## Determination of the share of Pt replaced by Pd that yields a prescribed lattice parameter a in Pt2Mo (Immm)

The aim is a lattice parameter a of 4.8153 Å for Pt2Mo (Immm), with a tolerance of 0.0006 Å. The required share of Pt replaced by Pd is located by a series of r2SCAN calculations in VASP 6.6.1. The settings considered here are restricted to 0, 37.5, 62.5, 87.5 and 100 %.

An initial run is made at 62.5 % and results in 4.8120 Å. The result falls short of the target. A second run, at 0 %, is needed to establish the direction, and it gives 4.8228 Å.

From a straight line through the two most recent results, the target is expected at about 43 %. The run is made at 37.5 %, the nearest available setting, and gives 4.8154 Å. The result is therefore sufficiently close to the target of 4.8153 Å, and no further runs were needed.